Which share of Ge replaced by Si puts the heat capacity at 300 K of GeO2 (rutile) where I want it

Target for GeO2 (rutile): a heat capacity at 300 K of 17.58 J/(K·mol of atoms), within 0.20 J/(K·mol of atoms). I change the share of Ge replaced by Si and calculate each setting with PET-OMAD-S in UPET. For this, I am restricted to runs at 0, 25, 50, 75 and 100 %.

The first run, at 50 %, gives 16.01 J/(K·mol of atoms).

Too low. With a single point I cannot tell the direction, so I tried 25 % as well and got 16.78 J/(K·mol of atoms).

Still short of the target after a step the right way. I tried 0 %, further on: 17.50 J/(K·mol of atoms).

Close enough to 17.58 J/(K·mol of atoms). Search done.